Using PBE in VASP, we search for the biaxial strain in the (10-10) plane at which the density of Al10WMo (P312) equals 5.058 g/cm³ within 0.010 g/cm³. Runs are possible only at -2, -1, 0, +1 and +2 %.

The first run, at 0 %, gives 4.916 g/cm³. The value so far is too low. Since stretching a crystal usually lowers its density, the next run used −1 %, which gave 4.988 g/cm³. A linear estimate from the last two runs puts the target near −2.0 %. We run at −2 %, the closest available setting, and get 5.059 g/cm³. This is within tolerance of the target, so the search ends.